# Finding the biaxial strain in the (001) plane that gives Ge3SnTeSe3 (Pm) a chosen volume per atom

For Ge3SnTeSe3 (Pm), we searched for the biaxial strain in the (001) plane at which the volume per atom equals 26.366 Å³ to within 0.070 Å³, using r2SCAN+rVV10 as implemented in VASP. Only the settings -1.2, 0, +1.2 and +2.4 % are accessible in these calculations.

The search begins at 0 %, with a result of 25.937 Å³. At this point the value is too low. It is known that stretching a crystal usually gives it more volume. Following this, we chose +1.2 %, which gives 26.383 Å³. The result falls within the tolerance, which completes the search after two runs. Interpolation between the runs suggests that the value equals 26.366 Å³ at about +1.15 %.